Search over pressure for LaTiSO2 (P4/mmm). Target density: 5.5 g/cm³ within 0.1 g/cm³. Each run is a SevenNet-l3i5 calculation in SevenNet. The choice is limited to 0, 4, 8 and 12 GPa. Runs at other settings are not possible.

First setting 12 GPa. The value comes out as 6.1 g/cm³.

Pressure raises the density. The value so far is too high. So 8 GPa is tried next. It gives 5.9 g/cm³.

The last two points on a straight line give about 0.0 GPa for the target. The run goes to 0 GPa, the nearest option, and gives 5.5 g/cm³.

This is close enough. The search is complete after three runs.